The biaxial strain in the (0001) plane at which the elastic constant C12 of Al4C3 (R-3m) reaches 112.00 GPa, within 2.00 GPa, is sought by calculations with PBEsol in Quantum ESPRESSO. Calculations are available for -1, -0.5, 0, +0.5 and +1 % only.

The first calculation, at −1 %, results in 136.25 GPa. A value that is too high was obtained in the first run, which used the extreme setting. Only one side is therefore left, and 0 % is run next, giving 120.31 GPa. A linear estimate from the last two runs places the target at about +0.52 %, so the nearest available setting, +0.5 %, is used. It gives 112.86 GPa. This is within the tolerance, and the search is ended.